### Solution: a crystal among crystals that contain aluminium with a set band gap

The task is to find, among 12 crystals that contain aluminium, one whose band gap is 0.887 eV to within 0.100 eV. Each candidate is calculated separately with vdW-DF-cx in SIESTA. From earlier calculations we know the formation energy of each candidate. These values are collected below.

| candidate | structure | formation energy (eV/atom) |
|---|---|---|
| AlGa2InSb3As | Cm | −0.146 |
| Al2CuAgO4 | P-6m2 | −2.128 |
| AlAgSe2 | I-42d | −0.574 |
| Al3In3Ni2 | P2/m | 0.050 |
| LiScNbAlO6 | Pm | −3.087 |
| La4Al12CuAgAu2 | I4mm | −0.551 |
| Sc2AlP3 | P-6m2 | −1.045 |
| HfAl3 | I4/mmm | −0.393 |
| ScAlBi2O6 | P4/mmm | −2.385 |
| YSc2AlN4 | P2/m | −1.967 |
| ScAlIn2N4 | Cmmm | −0.853 |
| La2ScAlO6 | R-3 | −3.785 |

For crystals that contain aluminium, earlier results show that formation energy and band gap mostly move in opposite directions: a higher formation energy usually means a smaller band gap. The choice follows from this. The search starts with LiScNbAlO6, which gives 3.690 eV. The value exceeds the target, which points to a crystal with a higher formation energy. ScAlIn2N4 has −0.853 eV/atom, and its calculation gives 0.898 eV. Since this result lies within the tolerance, this crystal is the one sought.